To establish the thickness of a film with (100) faces at which the work function of Ti2SiGe (Pmn2_1) equaled 4.10 eV to within 0.02 eV, a series of r2SCAN calculations was run in VASP 6.6.1. Only the settings 3.7, 5.5, 7.3 and 9.2 Å were available for the calculations.

The starting point was 9.2 Å, with a result of 3.92 eV. With the first result too low at an end of the available range, all remaining candidates lay on a single side. 5.5 Å was tried next and gave 4.11 eV. The target of 4.10 eV was thus met within the tolerance, and no further runs were made.